For Zr2HfVN4 (Pmm2), the question is which strain along [010] under uniaxial stress yields a volume per atom of 11.52 Å³, within 0.02 Å³. The answer is sought through PET-OMat-S calculations performed with UPET 0.3.1. Calculations are available only at the following settings: -2.4, -1.2, 0, +1.2 and +2.4 %.

The first run, at 0 %, gives 11.34 Å³.

At this stage the result is too low. It is known that stretching a crystal usually gives it more volume. The search therefore moves to +1.2 %, where the value is 11.43 Å³.

On a linear estimate from the last two runs, about +2.4 % is required. The run at +2.4 %, closest to this, gives 11.51 Å³.

This meets the target within the tolerance. The search concludes after three runs.